Candidates from crystals that contain strontium with a required maximum zone-centre phonon frequency without LO shift

We look for a crystal among 13 crystals that contain strontium whose maximum zone-centre phonon frequency without LO shift is 160.6 cm⁻¹, to within 20.0 cm⁻¹. Each candidate is calculated in turn with PET-OMat-S, using UPET. For each candidate, the bulk modulus is already known from previous calculations. The values are:

```
candidate         structure  bulk modulus (GPa)
SrYMg4               P6_3mc                  33
SrNiGe3                I4mm                  73
Sr2MgS3               P-3m1                  54
Sr2MnFeO6            P4/mmm                 124
BaSrHf2Pd4Bi4           R3m                  57
Sr2NiOsO6            P4/mmm                 124
SrYbMg4Sb4             P2/m                  42
SrMnF6                Fm-3m                  50
SrTaSeO2             P4/mmm                 115
SrTe              rock salt                  34
Sr4GeBr4              P-43m                  23
SrPH                    R3m                  35
BaSrGe         half-Heusler                  23
```

For crystals that contain strontium, previous results indicate that the maximum zone-centre phonon frequency without LO shift is mostly higher where the bulk modulus is higher. This trend is used to choose candidates.

For SrTaSeO2, the first crystal calculated, the result is 452.1 cm⁻¹.

To bring the value down, we go to a lower bulk modulus. The candidate SrNiGe3, at 73 GPa, gives 223.8 cm⁻¹.

Following a straight line through the last two results, the target should lie near a bulk modulus of 61 GPa. The closest remaining candidate, BaSrHf2Pd4Bi4 at 57 GPa, gives 161.8 cm⁻¹.

Since this is within the tolerance of the target, no further crystals need to be examined.